At what pressure does the volume per atom of TiAl2PbO6 (I-42m) come to 9.405 Å³, within 0.050 Å³? This is answered by calculations with PBE, carried out in VASP. Within this data set, results can only be looked up at 0, 5, 10, 15 and 20 GPa.

At 0 GPa, the first calculation gives 10.413 Å³. We know that pressure lowers the volume per atom. With the value so far too high, the next run is placed at 5 GPa. It gives 10.101 Å³. Drawing a straight line through the last two results puts the target near 16.2 GPa. The closest setting that can be used is 15 GPa, and it gives 9.622 Å³. Following a straight line through the two most recent runs, the target would be met at roughly 19.5 GPa. At 20 GPa, the nearest setting, the result is 9.426 Å³. This is within the tolerance, and the search ends after four runs.